# Solution: choosing the share of N replaced by C that gives Sc3AlN4 (Cmmm) its wanted lattice parameter b

Question: which share of N replaced by C gives Sc3AlN4 (Cmmm) a lattice parameter b of 8.8975 Å, within 0.0100 Å? It is answered by runs with PET-OMAD-S in UPET. The setting must be one of 0, 6.25, 12.5 and 25 %, as no other runs are possible.

At 0 %, the first run gives 8.7971 Å.

Result of the first run: too low, at an extreme setting. That leaves the settings on one side only. Next: 12.5 %, which gives 8.8935 Å.

This is within the tolerance, so the search ends here.